### Selection among films that contain phosphorus by ionisation energy

This search looks for a crystal with an ionisation energy of 4.995 eV, within 0.020 eV, among 9 films that contain phosphorus. Each candidate is calculated separately with PBEsol+D3(BJ) as implemented in GPAW. Before these calculations, all structures were relaxed with r2SCAN. The candidates and their band gap, known from earlier calculations, are as follows.

| candidate | crystal structure | film | band gap (eV) |
|---|---|---|---|
| AlInSbP(11-20) | R3m | 8.5 Å | 1.1 |
| AlIn2P3(010) | Cc | 10.5 Å | 1.4 |
| InBP2(11-20) | R3m | 5.4 Å | 0.2 |
| AlGa2As2P(010) | Cm | 7.9 Å | 1.1 |
| In3As2P(100) | I-4m2 | 8.5 Å | 0.9 |
| Al2GaAs2P(11-20) | P3m1 | 7.9 Å | 1.1 |
| InP(11-20) | wurtzite | 8.4 Å | 1.5 |
| Ga2AsP(11-20) | R3m | 7.8 Å | 1.1 |
| GaInSbP(11-20) | P3m1 | 6.3 Å | 0.3 |

Among films that contain phosphorus, a larger band gap has in earlier results mostly gone with a higher ionisation energy, and the choice is made accordingly.

Ga2AsP(11-20) is calculated first. Its ionisation energy is 5.146 eV.

As the result lies above the target, In3As2P(100) is chosen next for its smaller band gap of 0.9 eV. It yields 4.993 eV.

This lies within the tolerance, which identifies this crystal as the one sought.